Using VASP 6.6.1 with PBE+U, we search for the biaxial strain in the (0001) plane at which CrAgSe2 (R3m) reaches a density of 6.013 g/cm³, within 0.006 g/cm³. Calculations are available only at the following settings: -0.5, 0, +0.5 and +1 %.

At 0 %, the first calculation gives 5.973 g/cm³.

The value so far is too low. Since stretching a crystal usually lowers its density, the next setting should lie on the side this indicates, so we try -0.5 %. It gives 6.011 g/cm³. The result lies within the tolerance, so no further runs are needed.